Finding the biaxial strain in the (110) plane for a target volume per atom in Ba2SnO4 (I4/mmm)

This run series determines the biaxial strain in the (110) plane at which the volume per atom of Ba2SnO4 (I4/mmm) reaches 15.68 Å³, within 0.07 Å³. Each run is a rigid-ion Morse calculation in LAMMPS. Runs are possible only at the following settings: -3, -1.5, 0, +1.5 and +3 %.

Run one uses 0 %. It yields 16.36 Å³. The current value is too high. It is known that stretching a crystal usually gives it more volume. The search therefore moves to -3 %, which gives 15.68 Å³. This value lies within the tolerance. The search is complete after two runs.